Searching crystals of space group P2/m for a target formation energy

Which of 13 crystals of space group P2/m has a formation energy of −0.89 eV/atom, within 0.09 eV/atom? We calculate the formation energy candidate by candidate with SevenNet-0 in SevenNet.

Earlier calculations give the mean nearest-neighbour distance for every candidate, as the following table shows.

| candidate | mean nearest-neighbour distance (Å) |
|---|---|
| Ca3CdCu2O6 | 2.08 |
| Y4N3F3 | 2.28 |
| Mn3Al6NiCu2 | 2.55 |
| Y4As3F3 | 2.38 |
| Y4P3F3 | 2.35 |
| Pb6SeS5 | 3.01 |
| Mg3HgO4 | 2.18 |
| TaNb3Se8 | 2.58 |
| ScAlGaInN4 | 2.16 |
| Li4Mg2ZnCdAg8 | 2.77 |
| TaNb3S8 | 2.40 |
| Ge6SeS5 | 2.60 |
| HfTiTaNbN4 | 2.18 |

The choice follows a trend seen in earlier results for crystals of space group P2/m. Those with a larger mean nearest-neighbour distance mostly also have a higher formation energy.

The search opens with Mg3HgO4. Its formation energy is −1.99 eV/atom. To raise the result, we pick Mn3Al6NiCu2, whose mean nearest-neighbour distance is larger at 2.55 Å. The calculation gives −0.32 eV/atom. Drawing a straight line through the last two results, we expect the target at a mean nearest-neighbour distance of about 2.42 Å. The nearest candidate left is TaNb3S8 (2.40 Å), which yields −0.83 eV/atom. The value meets the target of −0.89 eV/atom within the tolerance, so this crystal is the one we want.